We searched for the strain along [001] under uniaxial stress that brought the band gap of TeO2 (P4_12_12) to 2.833 eV, to within 0.004 eV, using PBEsol calculations in VASP. Only a fixed set of settings was available for the simulations: -2, -1, 0, +1 and +2 %.

A first calculation at 0 % yielded 2.817 eV. Too low, and with only one point the direction was unknown. A second run at −2 % gave 2.752 eV. Since the last step had gone the wrong way, a run at +2 %, on the opposite side, followed. It gave 2.845 eV. Since 0 % and +2 % bracketed the target, +1 % was tried next and gave 2.834 eV. This matched 2.833 eV closely enough, and the search was complete. The runs, interpolated, placed exactly 2.833 eV near +0.94 %.

All of these runs are collected in the following table, in the order they were carried out.

| strain (%) | band gap (eV) |
|---|---|
| 0 | 2.817 |
| −2 | 2.752 |
| 2 | 2.845 |
| 1 | 2.834 |